Worked example: finding the pressure at which Ga2In3AsP4 (R3m) reaches a chosen density

We want the pressure that brings the density of Ga2In3AsP4 (R3m) to 4.72 g/cm³, with a tolerance of 0.02 g/cm³. To find it, we run calculations with PBE+D3 in SIESTA 5.4.2 at several settings. For this exercise, a calculation can be done at 0, 2, 4 and 8 GPa, but not in between or beyond these values.

At 8 GPa, the first calculation gives 5.07 g/cm³.

So far the result is too high. Here it helps that pressure raises the density. Following that, we move to 4 GPa, which gives 4.85 g/cm³.

The last two runs define a straight line that meets the target at around 1.6 GPa. At 2 GPa, the closest setting, we get 4.72 g/cm³.

That is close enough to the target of 4.72 g/cm³, and we can stop.